# Searching over the share of Ga replaced by In for a wanted formation energy in AlGa4As4P (Imm2)

The target for AlGa4As4P (Imm2) is a formation energy of -0.240 eV/atom, within 0.006 eV/atom. The setting to find is the share of Ga replaced by In, and PBEsol calculations in VASP are used for it. Keep in mind that runs are restricted to 0, 25, 50, 75 and 100 %.

We start at 0 % and get -0.356 eV/atom. Too low on the first run, at the edge of the range. Only one direction is left to search. With 25 %, the result is -0.319 eV/atom. The linear estimate from the last two runs is about 78 %. The closest available setting is 75 %, and it gives -0.264 eV/atom. Going by a straight line through the last two results, the target should be near 97 %. At 100 %, the nearest setting, we get -0.241 eV/atom. That matches -0.240 eV/atom within the tolerance, so no more runs are needed.

Below is a summary of the runs, in the sequence they were carried out.

```
share replaced (%)  formation energy (eV/atom)
0                                       -0.356
25                                      -0.319
75                                      -0.264
100                                     -0.241
```